## Solving for the pressure at which AlB3PN3 (Imm2) reaches a target band gap

At which pressure does the band gap of AlB3PN3 (Imm2) come to 1.74 eV, within 0.01 eV? We answer this with GFN1-xTB calculations in tblite. The available settings are 0, 1.5, 3, 4.5 and 6 GPa. No others can be used.

First run: at 1.5 GPa, the value is 1.68 eV.

The value lies below the target. The direction is not yet known. So we try 3 GPa, which gives 1.74 eV.

The result is close enough to 1.74 eV. No further run is needed.